**Sr2H2BrCl (P4mm): finding the shear strain between [110] and [001] that gives the wanted mean nearest-neighbour distance**

At what shear strain between [110] and [001] does Sr2H2BrCl (P4mm) get a mean nearest-neighbour distance of 2.6390 Å, within 0.0030 Å? Calculations with PBEsol in GPAW 26.7.0 answer that. As for the grid, it covers 0, +2.25, +4.5 and +6.75 % and nothing in between, since no other settings could be run.

The first run, at 0 %, gives 2.6761 Å. With the first run at the end of the range already too high, the search could only move one way. Running +4.5 % gave 2.6480 Å. A straight line through the last two runs reaches the target at about +5.9 %. The nearest available setting is +6.75 %, which gives 2.6336 Å. In the end no available setting works. The target, 2.6390 Å, lies between the results of the neighbouring settings +4.5 % and +6.75 %, and both fall outside the tolerance. +6.75 % is closest, at 2.6336 Å, and a straight-line estimate between the two puts the target near +5.9 %.